## Searching among crystals that contain gold for a target mean nearest-neighbour distance

We search 16 crystals that contain gold for one with a mean nearest-neighbour distance of 2.7667 Å to within 0.0100 Å. Candidates are calculated one after another using PBEsol in GPAW. The table below lists the known mean atomic mass of every candidate.

| candidate | structure | mean atomic mass (u) |
|---|---|---|
| Al2GaAu3Te6 | Cm | 123.35 |
| Al2Au | antifluorite | 83.64 |
| InNiAgAu | F-43m | 119.59 |
| AuBr | rock salt | 138.44 |
| BaGaAu4 | P6/mmm | 165.82 |
| Ta3Au | Pm-3n | 184.95 |
| Li2GaAu | F-43m | 70.14 |
| AuPdSn2 | P-3m1 | 135.20 |
| Cu3Au2 | C2/m | 116.92 |
| AuSbTe2 | P3m1 | 143.48 |
| Li4Au2SnPb | R3m | 93.45 |
| AgAu3Pb4 | R3m | 190.95 |
| In2Ag2Au | Aea2 | 128.47 |
| AuBiTe2 | P3m1 | 165.29 |
| Ti2AuPd | Pmm2 | 99.78 |
| Al6Au5Pd | C2/m | 104.43 |

In crystals that contain gold, as earlier results show, those with a higher mean atomic mass mostly also have a larger mean nearest-neighbour distance. The search is directed accordingly.

A first calculation for Al2GaAu3Te6 yields 2.6377 Å. With the result below the target, we continue with BaGaAu4, whose mean atomic mass is higher at 165.82 u. It gives 2.8874 Å. From the last two results, a linear estimate suggests a mean atomic mass of about 145.29 u. We therefore calculate AuSbTe2, whose mean atomic mass of 143.48 u is the closest left, and obtain 2.7685 Å. With this result, the crystal sought has been found, after three runs in total.